At what strain along [100] under uniaxial stress does the volume per atom of BeGeTeC (I2_12_12_1) come to 16.74 Å³, within 0.01 Å³? Calculations with r2SCAN in GPAW answer this. The available settings are limited to -2.4, -1.6, -0.8 and 0 %.

At 0 %, the first calculation yields 16.82 Å³.

Our current value is too high, and stretching a crystal usually gives it more volume. The search therefore moves to -0.8 %, which gives 16.78 Å³.

A straight line through the last two runs reaches the target at about -1.60 %. The nearest setting available is -1.6 %, which gives 16.74 Å³.

The result falls within the tolerance, so the search is finished after three runs.

All the runs from this section are collected in the following table, in the order in which they were done.

```
strain (%)	volume per atom (Å³)
0	16.82
-0.8	16.78
-1.6	16.74
```